We look for the biaxial strain in the (10-10) plane that gives ZnO (wurtzite) a mean nearest-neighbour distance of 1.942 Å, to within 0.001 Å, using LDA in GPAW. The only settings we can calculate are -0.8, 0, +0.8 and +1.6 %.

At 0 % the calculation returns 1.938 Å. The value so far is too low. Since stretching a crystal usually moves its atoms apart, the next run moves to +1.6 %, which gives 1.946 Å.

We fit a straight line to the last two runs, which hits the target near +0.80 %. The run at +0.8 %, closest to that, gives 1.942 Å. The value is close enough to 1.942 Å, so the search closes after three runs.